Which of 13 crystals of space group R3 has a band gap of 4.8 eV, within 0.1 eV? We calculate the band gap one candidate at a time with HSE06@PBE in GPAW 26.7.0. The calculations start from structures already relaxed with PBEsol.

The table below lists the known mean atomic mass of each candidate.

```
candidate   mean atomic mass (u)
Hf3Si3N8                    52.3
Ag6AsPS6                    67.5
Y2AlN3                      41.1
AlIn3S6                     56.4
B6PN5                       13.8
RbLiBi2O6                   60.6
Li2ZnCdF6                   30.6
CaZn5O6                     38.6
Zn3TeO6                     42.0
MgZnGeSnO6                  37.7
Cd6TeSeS4                   84.1
TaNbH2O6                    37.2
MgZnGe2O6                   33.1
```

We let earlier results guide the choice: for crystals of space group R3, the band gap is mostly smaller where the mean atomic mass is higher.

1. First we compute AlIn3S6 and find a band gap of 1.9 eV.
2. We need a lower mean atomic mass and take Li2ZnCdF6, with 30.6 u. It returns 6.3 eV.
3. Fitting a straight line to the last two results places the target at a mean atomic mass of about 39.4 u. CaZn5O6, at 38.6 u, is the closest of those left, and its result is 2.9 eV.
4. A straight line through the last two results places the target at a mean atomic mass of about 34.1 u. Among the remaining candidates, MgZnGe2O6 comes nearest, with 33.1 u, and gives 4.8 eV.

This meets the target 4.8 eV, so this crystal is the one we look for. The search ends after four runs.